Finding the pressure at which TeSe5 (C2) reaches a target volume per atom

The aim is to find the pressure at which TeSe5 (C2) has a volume per atom of 25.2 Å³, within 0.3 Å³. Each run is a PBE calculation in CP2K. Only the settings 0, 1.5, 3 and 4.5 GPa are available for runs.

At 0 GPa, the result is 29.4 Å³.

Pressure lowers the volume per atom. With the value too high, 1.5 GPa is the next setting, and it yields 26.7 Å³.

A straight line through the last two runs reaches the target at about 2.3 GPa. The nearest available setting is 3 GPa, which gives 25.3 Å³.

This matches the target within tolerance. Three runs in total.